The question is at which share of Sb replaced by As the volume per atom of AlGa5Sb6 (C222) reaches 26.374 Å³, within 0.300 Å³. I answered it with MACE-MPA-0+D3(BJ) calculations in MACE. The choice is limited to 0, 33.3, 66.7, 83.3 and 100 %, so any answer has to be one of those.

A first calculation at 0 % comes out at 28.730 Å³.
Too high on the first try, and that try was already at one end of the range. So the remaining candidates all lie on one side, and the next run uses 66.7 %, giving 24.592 Å³.
A linear estimate from the last two runs says about 38 %. So the next run is at 33.3 %, the nearest available, giving 26.566 Å³.
The result is within the tolerance around the target, which ends the search after three runs.